### Screening crystals that contain lithium for a target band gap

This search goes through 8 crystals that contain lithium to find one with a band gap of 4.0 eV within 0.2 eV. The calculations use PBE0 in PySCF 2.15.1, one crystal at a time. The crystal structures used here had been relaxed beforehand with PBE. The following table lists the candidates together with their known mean atomic mass.

| candidate | structure | mean atomic mass (u) |
|---|---|---|
| Li2Te | antifluorite | 47 |
| Li2O | antifluorite | 10 |
| Li2S | antifluorite | 15 |
| BaLiBi | P-6m2 | 118 |
| LiCuHgI4 | P222 | 111 |
| BaLiAs | P-6m2 | 73 |
| Li2Se | antifluorite | 31 |
| LiBr | NiAs type | 43 |

The choice of candidates is guided by earlier results for crystals that contain lithium, in which a higher mean atomic mass mostly came with a smaller band gap. We start with LiBr, which gives 6.7 eV. This is too high, so a crystal with a higher mean atomic mass is next: BaLiAs, whose mean atomic mass is 73 u. It gives 1.9 eV. Since the value is too low, the next candidate is Li2Te, with a lower mean atomic mass of 47 u. Its result is 4.1 eV. It matches the target of 4.0 eV within the tolerance, and the search stops after three runs.